This study addressed the biaxial strain in the (0001) plane required for a density of states near the Fermi level of 0.39 states/eV per atom in TaVN2 (P3m1), within 0.01 states/eV per atom. The density of states near the Fermi level was calculated with PBE using VASP. Only the settings -3, -2, -1 and 0 % were available for the calculations.

The starting point was 0 %, with a result of 0.44 states/eV per atom. An extreme setting was used first, and its result was too high. This left settings on one side only. Of these, -2 % was calculated next, with a result of 0.35 states/eV per atom.

A straight line through the last two runs reached the target at about -1.1 %. The nearest available setting, -1 %, gave 0.39 states/eV per atom. The result was accordingly accepted as matching the target of 0.39 states/eV per atom, and the search was stopped.